# Finding the biaxial strain in the (010) plane that gives TaNbAl2O8 (Cm) a chosen minimum direct gap

Here we want to know what biaxial strain in the (010) plane brings the minimum direct gap of TaNbAl2O8 (Cm) to 5.943 eV, within a tolerance of 0.004 eV. Each step is a calculation with HSE06@PBE using GPAW. These calculations start from structures that had already been relaxed with PBE. For this question, the allowed settings are -2.4, -1.2, 0, +1.2 and +2.4 %. A run at any other setting is not possible.

At 0 %, the first run comes out at 5.931 eV. That is too low. With only one run, we do not yet know which way to go, so a second run is made at -2.4 %. It gives 5.959 eV. Using a straight line through the two latest results, the estimate is about -1.0 %. The closest setting we can use is -1.2 %, and it yields 5.944 eV. Since this lies within the tolerance, no further runs are needed.